Which of 13 films that contain aluminium has a surface energy of 1.04 J/m², within 0.07 J/m²? The surface energy is calculated for one candidate at a time with PET-OMat-S+D3(BJ) in UPET.

The table below lists the mean nearest-neighbour distance for each candidate, taken from earlier calculations.

<table>
<tr><th>candidate</th><th>crystal structure</th><th>film</th><th>mean nearest-neighbour distance (Å)</th></tr>
<tr><td>Al5P4N(100)</td><td>Imm2</td><td>7.5 Å</td><td>2.1422</td></tr>
<tr><td>Al3SbAs2(11-20)</td><td>P3m1</td><td>4.1 Å</td><td>2.4545</td></tr>
<tr><td>Al5As2P3(11-20)</td><td>R3m</td><td>3.9 Å</td><td>2.3379</td></tr>
<tr><td>AlGaCu2O4(11-20)</td><td>P-3m1</td><td>7.4 Å</td><td>1.8506</td></tr>
<tr><td>ScAlIn2N4(010)</td><td>Cm</td><td>5.2 Å</td><td>1.9627</td></tr>
<tr><td>GaAlN2(11-20)</td><td>P3m1</td><td>9.5 Å</td><td>1.8682</td></tr>
<tr><td>Al5Sb2P3(100)</td><td>I-4m2</td><td>6.1 Å</td><td>2.4186</td></tr>
<tr><td>AlGa3As2P2(010)</td><td>Cm</td><td>3.9 Å</td><td>2.3438</td></tr>
<tr><td>Al2O3(0001)</td><td>R-3c</td><td>8.8 Å</td><td>1.7989</td></tr>
<tr><td>AlGa4As3P2(11-20)</td><td>R3m</td><td>7.9 Å</td><td>2.3857</td></tr>
<tr><td>Al6SbAs3P2(010)</td><td>Cm</td><td>6.1 Å</td><td>2.3902</td></tr>
<tr><td>AlGa2In2P5(11-20)</td><td>R3m</td><td>4.0 Å</td><td>2.3711</td></tr>
<tr><td>Li3Al2GaO6(010)</td><td>C2/m</td><td>4.3 Å</td><td>1.8640</td></tr>
</table>

In earlier results for films that contain aluminium, those with a larger mean nearest-neighbour distance have mostly shown a lower surface energy. The search makes use of this.

For AlGa4As3P2(11-20), the first candidate, the surface energy comes out at 0.89 J/m². The value lies below the target, so Al5As2P3(11-20), whose mean nearest-neighbour distance of 2.3379 Å is smaller, is calculated next, giving 0.88 J/m². The value for Al5As2P3(11-20) departs from the target rather than approaching it, so the mean nearest-neighbour distance is only a partial guide. With the result below the target, Al5P4N(100) follows, having a mean nearest-neighbour distance of 2.1422 Å, which is smaller. Its result is 1.07 J/m². Al5P4N(100) meets the target with 1.07 J/m², after three runs.